The goal is a density of 6.81 g/cm³ for VAl3 (I4/mmm), within 0.20 g/cm³. The setting varied is the share of Al replaced by Zn. Calculations use PBEsol in the unnamed plane-wave code. The available settings are limited to 0, 16.7, 50, 83.3 and 100 %.

The starting setting is 16.7 %. The calculated value there is 4.38 g/cm³. This value is too low. A single run does not show which direction raises it. A second run is therefore made at 0 %. It gives 3.80 g/cm³. The last two results define a straight line. This line meets the target at about 87 %. The next run uses the nearest setting, 83.3 %, and gives 6.68 g/cm³. This value lies within the tolerance. The search is complete after three runs.

The table below lists all runs described above, in the order in which they were made.

| share replaced (%) | density (g/cm³) |
|---|---|
| 16.7 | 4.38 |
| 0 | 3.80 |
| 83.3 | 6.68 |